The target is a minimum direct gap of 1.407 eV for NiCO3 (R-3c), with a tolerance of 0.006 eV. The setting varied is the shear strain between [11-20] and [1-100]. Each run uses PBEsol in GPAW. The set of possible settings was limited to 0, +1.5, +3 and +4.5 %.

A first calculation at 0 % returns 1.522 eV. Since the first setting lies at one end of the range, a result that is too high leaves only one side open. The search moves to +1.5 %. This run gives 1.492 eV. A straight line through the last two runs reaches the target at about +5.7 %. The nearest available setting is +4.5 %. It gives 1.405 eV. The result falls within the tolerance. In total, the search took three runs.